Determination of the biaxial strain in the (0001) plane that gives Y2Sc2GaN5 (R3m) the required band gap

The question addressed here is which biaxial strain in the (0001) plane gives Y2Sc2GaN5 (R3m) a band gap of 0.228 eV, with a tolerance of 0.020 eV. The answer is obtained from PBEsol calculations in VASP. Calculations are available only at the following settings: -3, -2, -1 and 0 %.

At -2 %, the starting point, the calculation returns 0.291 eV. The value exceeds the target, but one run alone does not indicate the direction of change. A second calculation at -3 % gives 0.188 eV. The workflow reports no setting within the tolerance. The target of 0.228 eV falls between the results for the adjacent settings -3 % and -2 %. The smaller deviation occurs at -3 %, which gives 0.188 eV, and a straight-line interpolation between the two results reaches the target at about -2.6 %.